**Matching a set minimum direct gap within crystals of space group P3m1**

This entry identifies which of 9 crystals of space group P3m1 has a minimum direct gap of 3.12 eV, within 0.10 eV. It calculates the minimum direct gap for one candidate at a time with PBEsol+D3(BJ) in VASP. Earlier calculations provide the volume per atom of every candidate. The table shows these values.

| candidate | volume per atom (Å³) |
|---|---|
| SrAlSiH | 17.57 |
| Al2BAs3 | 19.33 |
| MgCdHgTe3 | 32.82 |
| GaAlAs2 | 22.16 |
| AlGa2As3 | 22.12 |
| MgCdHgSe3 | 26.92 |
| GeC | 11.92 |
| Al2In4As5P | 25.14 |
| SiGe2C3 | 11.34 |

The search relies on a trend from earlier results for crystals of space group P3m1: where the volume per atom is larger, the minimum direct gap is mostly smaller.

Al2BAs3 comes first and gives 0.46 eV. Too low. A candidate with a smaller volume per atom follows, namely SiGe2C3 at 11.34 Å³, and yields 3.15 eV. This crystal meets the target of 3.12 eV, so no further candidate follows.